At which isotropic strain does the volume per atom of ZnO (wurtzite) come to 10.73 Å³, within 0.05 Å³? Calculations with PBEsol in the unnamed plane-wave code answer this. Runs are available only at the following settings: -3, -2.4, -1.8, -1.2, -0.6 and 0 %.

Starting at 0 %, the calculation gives 11.78 Å³. At this point the value is too high. We know that a stretched lattice has more volume per atom. Following that, the next choice is -1.8 %, and the result is 11.15 Å³. A straight line through the last two runs reaches the target at about -3.00 %. The nearest available setting is -3 %, which gives 10.75 Å³. This is close enough to 10.73 Å³, so no further runs are needed.

The table below lists all of these runs in the order in which they were made.

```
strain (%),volume per atom (Å³)
0,11.78
-1.8,11.15
-3,10.75
```